Calculations with PBE in GPAW are used to search 12 crystals that contain chromium for one with a density of 3.273 g/cm³, within 0.300 g/cm³. Only one candidate is calculated at a time. For all candidates, the mean atomic mass is known in advance. The values are as follows.

```
candidate                  mean atomic mass (u)
ZnCrGaFe (P4mm)                            60.7
KCrH3 (cubic perovskite)                   18.8
VCrW2N4 (P2/m)                             65.8
CrW3B8 (P3m1)                              57.5
CrPbO3 (cubic perovskite)                  61.4
Zr2CrCN2 (P-3m1)                           45.7
Cr2AgBiO8 (I-4)                            45.7
TiCrFe2S4 (P2/m)                           42.5
CrWB4 (P-6m2)                              46.5
VCrW2N4 (Pmm2)                             65.8
CrInO3 (R3c)                               43.0
CrO2 (fluorite)                            28.0
```

Earlier results for crystals that contain chromium show a tendency for a higher mean atomic mass to go with a higher density, and this tendency guides the search.

The first candidate is CrW3B8, and its density is found to be 10.726 g/cm³. Since the result exceeds the target, the next candidate should have a lower mean atomic mass. KCrH3 is chosen (18.8 u), and 2.634 g/cm³ is obtained. As the result is too low, CrO2 is taken next, its mean atomic mass of 28.0 u being higher. The calculation gives 5.326 g/cm³. On the basis of the results obtained and the rule used to guide the search, the required crystal is expected to have a mean atomic mass between 18.8 u and 28.0 u. None of the candidates not yet calculated falls within this interval. The closest value found is that of KCrH3, 2.634 g/cm³, and the search is therefore ended after three runs.